**Selection of a crystal with a given surface energy from a set of films with (110) faces**

A surface energy of 0.92 J/m², within 0.07 J/m², is sought among 12 films with (110) faces. For this purpose, the candidates are calculated individually with VASP at the PBEsol level. Earlier calculations provide the mean nearest-neighbour distance of every candidate, as summarised in the table below.

| candidate | crystal structure | film | mean nearest-neighbour distance (Å) |
|---|---|---|---|
| BaTe(110) | rock salt | 14.7 Å | 3.40 |
| CsCl(110) | rock salt | 12.2 Å | 3.37 |
| NaBr(110) | rock salt | 16.7 Å | 2.91 |
| CsLaSi4(110) | C222_1 | 6.7 Å | 2.69 |
| ReTe2(110) | Pa-3 | 9.2 Å | 2.61 |
| TiCo(110) | CsCl type | 16.6 Å | 2.49 |
| GeBiTe2(110) | P2/m | 9.2 Å | 2.89 |
| Cd2SeS(110) | P4/mmm | 5.5 Å | 2.66 |
| RbKIBr(110) | P4/mmm | 3.5 Å | 3.46 |
| Ta4SeS(110) | P4mm | 9.4 Å | 2.57 |
| Si2N2O(110) | Cmc2_1 | 14.1 Å | 1.66 |
| InPd(110) | CsCl type | 9.2 Å | 2.75 |

Candidates were chosen with reference to earlier results for films with (110) faces, which show that a larger mean nearest-neighbour distance mostly goes with a lower surface energy.

For Si2N2O(110), the first candidate, the surface energy is calculated to be 1.95 J/m².

A crystal with a larger mean nearest-neighbour distance is required because the result lies above the target. TiCo(110), with a mean nearest-neighbour distance of 2.49 Å, is calculated next and gives 1.97 J/m².

For TiCo(110), the deviation from the target increased rather than decreased, indicating that the mean nearest-neighbour distance does not fully account for the result. The search proceeds nonetheless. As the value exceeds the target, a candidate with a larger mean nearest-neighbour distance is chosen, namely CsCl(110) (3.37 Å), which yields 0.20 J/m².

The straight line through the latest two results reaches the target near a mean nearest-neighbour distance of 3.01 Å. NaBr(110), whose mean nearest-neighbour distance of 2.91 Å is the closest of the remaining candidates, is calculated next and gives 0.29 J/m².

As the value falls short of the target, a candidate with a smaller mean nearest-neighbour distance is chosen, namely Ta4SeS(110) (2.57 Å), which yields 1.63 J/m².

A straight line through the last two results places the target at a mean nearest-neighbour distance of about 2.75 Å. Of the remaining candidates, InPd(110) (2.75 Å) comes closest and gives 0.91 J/m².

This is within the tolerance of the target, 0.92 J/m², and this crystal is therefore identified as the one sought. The search ended after six runs.